Among 13 crystals of space group R3, which one reaches a volume per atom of 10.930 Å³ within 0.300 Å³? The volume per atom is calculated for a single candidate at a time, using SevenNet-l3i5 in SevenNet 0.13.0. Each candidate comes with a known mean atomic mass, as listed below.

| candidate | mean atomic mass (u) |
|---|---|
| Fe2RuSbO6 | 43.05 |
| Ba3Mg2ZnB3O9F3 | 36.16 |
| MnFeBi2O6 | 62.47 |
| Y3Al4GaO12 | 31.82 |
| MgCuGeSnO6 | 37.52 |
| Li2NbVS6 | 35.01 |
| Ta3Nb3AlPt | 130.45 |
| Sc4AlGa3O12 | 30.40 |
| CaSc2SnO6 | 34.47 |
| Ni8Si7Ge | 46.17 |
| ZnCuSi2O6 | 28.11 |
| Y2AlN3 | 41.14 |
| Ru4GeSn3 | 104.13 |

Previous results for crystals of space group R3 point to a simple trend, in which those with a higher mean atomic mass mostly also have a larger volume per atom. The choice of candidates follows this trend.

For the first candidate, MnFeBi2O6, the calculation gives 12.963 Å³. The result is above the target, so we pick a crystal with a lower mean atomic mass. Fe2RuSbO6, at 43.05 u, gives 11.447 Å³. A linear estimate from the last two results places the target near a mean atomic mass of 36.43 u. The closest remaining candidate is Ba3Mg2ZnB3O9F3, at 36.16 u, which gives 14.096 Å³. The result for Ba3Mg2ZnB3O9F3 moved away from the target, against the rule of thumb, so the mean atomic mass is not all that counts. We carry on with the search. To bring the result down, we choose Sc4AlGa3O12, whose mean atomic mass is lower at 30.40 u. The calculation gives 10.840 Å³. Its value matches the target of 10.930 Å³ within the tolerance, so this is the crystal the search was meant to find.